The aim of this part of the work was to locate the strain along [100] under uniaxial stress for which the density of CuO (P4_2/mmc) equals 5.992 g/cm³ within a tolerance of 0.006 g/cm³. The calculations were carried out with PET-OMat-S in UPET. Since runs are possible only at -2, -1, 0, +1 and +2 %, the answer is restricted to these values.

We began at 0 %, where the calculation yields 5.962 g/cm³. It is known that stretching a crystal usually lowers its density. As the current result was too low, this pointed to -2 % as the next setting, and the run there gave 6.022 g/cm³.

Drawing a straight line through the last two points suggests that the target is reached at roughly -1.0 %. At the nearest available setting, -1 %, the calculation yields 5.992 g/cm³. This value lies within the tolerance, so the search was complete after three runs.